Sought here is the biaxial strain in the (001) plane at which Al2GaBAs4 (P-42m) attains a minimum direct gap of 1.10 eV, within 0.03 eV, as calculated with r2SCAN+rVV10 in VASP 6.6.1. The crystal structures were relaxed with PBEsol before these calculations. At present, runs can be set up at -1.2, 0, +1.2 and +2.4 % only.

A first run at 0 % results in 1.30 eV. This is above the target, and one run does not show which way to go, so a second run is made at -1.2 %. It gives 1.41 eV. The last two runs, joined by a straight line, point to about +2.2 %. Taking the nearest setting, +2.4 %, gives 0.88 eV. A straight line through the last two runs reaches the target at about +0.9 %. The nearest available setting is +1.2 %, which gives 1.08 eV. That is close enough to 1.10 eV, so the search stops after four runs.